## Setting the pressure for a target lattice parameter a in MgSnTeS (P4/mmm)

At which pressure does the lattice parameter a of MgSnTeS (P4/mmm) reach 4.081 Å, to within 0.002 Å? Calculations with PET-OMat-S in UPET 0.3.1 answer the question. The available runs cover 0, 0.5, 1, 1.5 and 2 GPa and nothing in between.

A first run at 0 GPa returns 4.129 Å. So far the result is too high, and pressure usually shortens the lattice parameters. That points the search toward 0.5 GPa, where the value becomes 4.116 Å.

A linear estimate from the last two results points to about 1.85 GPa. We run the nearest available setting, 2 GPa, and get 4.081 Å. The value meets the target of 4.081 Å within the tolerance. The search is complete after three runs.